Question: which of 11 crystals of space group F-43m has an elastic constant C44 of 82.64 GPa, within 3.00 GPa? We calculate the elastic constant C44 one candidate at a time, using rigid-ion Morse in LAMMPS. We already have mean nearest-neighbour distances for all candidates from earlier calculations. They are listed below.

```
candidate   mean nearest-neighbour distance (Å)
BaSrTiSnO6                               2.1570
MgCr4NiO8                                1.9833
TiNi4SiO8                                1.8105
MgSc4ZnO8                                2.0569
MgAl4CoO8                                1.9160
GeSnO4                                   1.7513
Zn4SiSnO8                                1.8412
TiZn4SiO8                                1.8075
SnSiO4                                   1.6621
ZnCr4CoO8                                1.9781
ZrSiO4                                   1.6780
```

In earlier results for crystals of space group F-43m, candidates whose mean nearest-neighbour distance is larger mostly have an elastic constant C44 that is higher. We rely on this when choosing. For ZnCr4CoO8, the first candidate, we get 95.35 GPa. Above target. The next choice is MgAl4CoO8, with a smaller mean nearest-neighbour distance of 1.9160 Å. Its result is 122.24 GPa. With MgAl4CoO8, the value moved away from the target. This shows that the mean nearest-neighbour distance is only a rough guide. Since the value is too high, we look for a smaller mean nearest-neighbour distance. GeSnO4 has 1.7513 Å. It gives 32.05 GPa. A straight line through the last two points hits the target near a mean nearest-neighbour distance of 1.8437 Å. The best remaining match is Zn4SiSnO8, at 1.8412 Å. Its result is 81.91 GPa. The result is close enough to the target. So this crystal is the one we wanted.